**Setting the band gap of In2O3 (R-3c) by varying the share of In replaced by Y**

At which share of In replaced by Y does the band gap of In2O3 (R-3c) come to 5.2 eV, within 0.2 eV? This is determined with HSEsol in the unnamed plane-wave code. Calculations are available for 0, 25, 50, 75 and 100 % only.

The search is started at 100 %, which gives 6.0 eV. Since the value at the extreme setting was already too high, the search is limited to the settings on one side. 50 % is tried next and gives 4.3 eV. Linear estimation from the last two results gives about 76 %. At 75 %, the nearest setting available, 5.3 eV is obtained. The target is thus met within the tolerance after three runs.